The aim was to find which of 13 sheets that contain molybdenum had a work function of 6.2 eV, within 0.1 eV. The work function was calculated for one candidate at a time with PBE+D3(BJ) in GPAW.

For reference, the candidates' mean nearest-neighbour distances from earlier calculations were as follows.

| candidate | form | mean nearest-neighbour distance (Å) |
|---|---|---|
| CrMoGe2Te6 | 2 layers | 2.601 |
| ZrMoTe2Se2 | single layer | 2.657 |
| NbMoSe4 | 2 layers | 2.548 |
| Nb2WMoS8 | 2 layers | 2.418 |
| NbWMoS6 | single layer | 2.415 |
| ReMoSe4 | single layer | 2.515 |
| TaMoS4 | single layer | 2.427 |
| MoSnSe3S | single layer | 2.530 |
| NbMo2S6 | 2 layers | 2.410 |
| NbMoS4 | 2 layers | 2.418 |
| TiMoS4 | 2 layers | 2.401 |
| WMo3Te7Se | 2 layers | 2.703 |
| ReMoSe2S2 | single layer | 2.431 |

The choice of candidates followed a trend seen in earlier results for sheets that contain molybdenum: where the mean nearest-neighbour distance was larger, the work function was mostly smaller. The search began with MoSnSe3S, which gave 5.3 eV. Since the value fell short of the target, TiMoS4 was chosen for its smaller mean nearest-neighbour distance of 2.401 Å. Its result was 6.2 eV. This was the crystal sought, and the search for 6.2 eV ended after two runs.